Matching a mean nearest-neighbour distance specification within crystals of space group Amm2

Target: a mean nearest-neighbour distance of 2.078 Å, within 0.030 Å, among 8 crystals of space group Amm2. Each candidate is calculated in turn with PBEsol in GPAW.

Known values of mean atomic mass for all candidates are given in the following table.

| candidate | mean atomic mass (u) |
|---|---|
| La2Cd3Pt3 | 150.0 |
| Rb2CaSnBrCl5 | 58.7 |
| Sc3CdAg2Sn3 | 91.0 |
| KScSn2O6 | 41.7 |
| ZrGeO3 | 42.4 |
| SiGe7 | 67.1 |
| InAuSn | 143.5 |
| Ti2Pd3WGe3 | 90.7 |

Earlier results for crystals of space group Amm2 show that those with a higher mean atomic mass mostly have a larger mean nearest-neighbour distance. This guides the choice of candidates.

Starting with Sc3CdAg2Sn3 gives a mean nearest-neighbour distance of 2.815 Å.

Next, KScSn2O6, picked for its lower mean atomic mass of 41.7 u because the last value was too high. It returns 2.090 Å.

Target of 2.078 Å met. This crystal is the one the search was after.